At which strain along [100] under uniaxial stress does the mean nearest-neighbour distance of Al2CoIr (P4/mmm) equal 2.505 Å, within 0.001 Å? The question is answered by PBEsol calculations in VASP 6.6.1. Results may be obtained at 0, +0.8, +1.6 and +2.4 %, but not at intermediate or other settings.

The initial run is made at +0.8 % and gives 2.502 Å.
At this stage the result was too low. It is known that stretching a crystal usually moves its atoms apart. Accordingly, the search moved to +2.4 %, where the calculated value was 2.508 Å.
A straight line through the last two runs reaches the target at about +1.60 %. The nearest available setting, +1.6 %, gives 2.505 Å.
This result lies within the tolerance, and the search ended.

The following table gives all runs in order of execution.

\begin{tabular}{lr}
\hline
strain (\%) & mean nearest-neighbour distance (Å) \\
\hline
0.8 & 2.502 \\
2.4 & 2.508 \\
1.6 & 2.505 \\
\hline
\end{tabular}